## Search over share of Te replaced by Se for a target formation energy in GeSn2Te4 (C2/m)

At which share of Te replaced by Se does the formation energy of GeSn2Te4 (C2/m) reach -0.265 eV/atom, within 0.008 eV/atom? Calculations with PBEsol in the unnamed code answer this question. Calculations can only be run at 0, 25, 50, 75 and 100 %.

At 50 %, the first run gives -0.219 eV/atom. Too high so far. A single run cannot show the direction, so the next run is at 25 %, which gives -0.193 eV/atom.

A straight line through the last two runs reaches the target at about 94 %. The nearest available setting is 100 %, which gives -0.316 eV/atom. From a linear estimate through the last two runs, the target lies at about 69 %. The closest setting, 75 %, gives -0.266 eV/atom. Since the result falls within the tolerance of the target, the search ends.